For AlNi3 (Fm-3m), the pressure is to be found at which the mean nearest-neighbour distance comes to 2.3958 Å ± 0.0040 Å. Each setting is calculated with PBEsol in GPAW. The possible settings for a run are limited to 0, 3, 6 and 12 GPa, so the answer has to be found among these values.

A first calculation at 0 GPa returns 2.4264 Å.

So far the result is too high. It is known that pressure usually brings the atoms closer together. The search therefore continues with 3 GPa, and the calculation returns 2.4148 Å.

A straight line through the last two runs reaches the target at about 7.9 GPa. The nearest available setting is 6 GPa, which gives 2.4039 Å.

The change was in the right sense but too small. A run further along, at 12 GPa, returns 2.3841 Å.

The target of 2.3958 Å lies between the results for 6 GPa and 12 GPa, which are neighbouring settings, but neither result is within the tolerance. The closest is 6 GPa, with 2.4039 Å. A straight line between the two results reaches the target at about 8.5 GPa.